The question is which of 10 crystals of space group Pm has a band gap of 1.8 eV within 0.1 eV. To answer it, we calculate the band gap with mBJ in VASP, taking the candidates one by one. The geometries entering these calculations come from a prior relaxation with r2SCAN. The mean atomic mass of each candidate is known beforehand and is listed below.

| candidate | mean atomic mass (u) |
|---|---|
| ScIn3N4 | 55.7 |
| Cd4SeS3 | 78.1 |
| Si4GeSnN8 | 29.7 |
| KNaH4N2 | 11.8 |
| WGeO5 | 48.1 |
| ScAl3N4 | 22.7 |
| Al4PN3 | 22.6 |
| ScAl3B4N8 | 17.6 |
| ScGa3N4 | 38.8 |
| Mg2Zn3Cd3O8 | 44.4 |

Among crystals of space group Pm, a higher mean atomic mass has mostly gone together with a smaller band gap in earlier results. We use this trend to decide which candidate to try next.

Our first choice is ScAl3N4, for which we obtain 4.7 eV. Since the result is too high, ScIn3N4 comes next. Its mean atomic mass of 55.7 u is higher. The calculation gives 1.7 eV. With this result inside the tolerance, we have found the crystal we were looking for.